**Screening crystals that contain tellurium for a wanted elastic constant C12**

Goal: find, among 8 crystals that contain tellurium, a crystal whose elastic constant C12 is 44.86 GPa give or take 1.00 GPa. Method: PBEsol, code: unnamed code, one crystal per run.

Earlier calculations give the mean nearest-neighbour distance for each candidate, as listed below.

| candidate | mean nearest-neighbour distance (Å) |
|---|---|
| Be4Te3O (P-43m) | 2.02 |
| Rb5AgTe3 (P-62m) | 3.21 |
| Mg8TeSe4S3 (R-3m) | 2.68 |
| Cu2HgGeTe4 (I-42m) | 2.59 |
| MgCd4Te3Se2 (R3m) | 2.69 |
| Cd4TeSe3 (P3m1) | 2.65 |
| Cs5AgTe3 (P-62m) | 3.30 |
| Cd4HgTe5 (I-4) | 2.81 |

To pick candidates we lean on earlier results for crystals that contain tellurium: those with a larger mean nearest-neighbour distance mostly have a lower elastic constant C12.

Our first calculation is for MgCd4Te3Se2: 33.63 GPa. Below target, so we go to Cu2HgGeTe4, whose mean nearest-neighbour distance is smaller at 2.59 Å. Result: 45.18 GPa. That meets the target of 44.86 GPa within the tolerance, and the search stops here.